The number of layers at which the electron affinity of PbBr2 (R-3m) reaches 4.514 eV, within 0.006 eV, is sought by calculations with rVV10 in Quantum ESPRESSO. Calculations are available for 1, 2, 3 and 5 layers only.

At 3 layers, the first run yields 4.537 eV.

As the result is too high and its dependence on the setting is not yet known, 1 layer is tried as a second point. It yields 4.435 eV.

Between 1 layer and 3 layers the target must be crossed, so 2 layers is calculated next and gives 4.511 eV.

This result lies within the tolerance, so no further runs are made.